## Screening films that contain gallium for a set surface energy

We have 15 films that contain gallium and want one with a surface energy of 1.05 J/m², give or take 0.04 J/m². Each candidate gets its own PET-OMat-S+D3(BJ) calculation in UPET. The following table collects the mean nearest-neighbour distance of each candidate, as known from earlier calculations.

| candidate | crystal structure | film | mean nearest-neighbour distance (Å) |
|---|---|---|---|
| Ga3As2P(010) | Imm2 | 18.0 Å | 2.39 |
| Al2Ga3P5(100) | I-4m2 | 7.8 Å | 2.34 |
| GaInAg2Se4(100) | I-4 | 6.0 Å | 2.45 |
| Ga3Sb2As(100) | I-4m2 | 8.4 Å | 2.56 |
| GaInAsP(11-20) | R3m | 4.1 Å | 2.40 |
| GaAlSb2(11-20) | R3m | 11.0 Å | 2.66 |
| GaIn5As6(010) | Cm | 6.5 Å | 2.59 |
| GaP(110) | zinc blende | 9.6 Å | 2.34 |
| ScGaInN3(11-20) | P3m1 | 7.9 Å | 2.12 |
| AlGa2As2N(100) | I-4m2 | 3.8 Å | 2.16 |
| GaInN2(11-20) | P3m1 | 10.1 Å | 1.97 |
| GaAs(10-10) | wurtzite | 3.5 Å | 2.42 |
| Ga6As5P(010) | Cm | 11.9 Å | 2.41 |
| Al2Ga2InSb5(11-20) | R3m | 6.6 Å | 2.69 |
| AlGaInSb3(010) | Imm2 | 4.4 Å | 2.67 |

For films that contain gallium, earlier results link the two properties in opposite directions: where the mean nearest-neighbour distance is larger, the surface energy is mostly lower. That pattern steers the search. The first candidate is GaAlSb2(11-20), and its surface energy comes out at 0.71 J/m². Too low. We turn to GaInAg2Se4(100), whose mean nearest-neighbour distance is smaller at 2.45 Å, and obtain 0.68 J/m². The value for GaInAg2Se4(100) moves the wrong way. Other factors besides the mean nearest-neighbour distance are at work, so we keep searching. Since the value lies below the target, we choose Al2Ga3P5(100) for its smaller mean nearest-neighbour distance, 2.34 Å. Its result is 1.08 J/m². That matches the target of 1.05 J/m², and the search ends after three runs.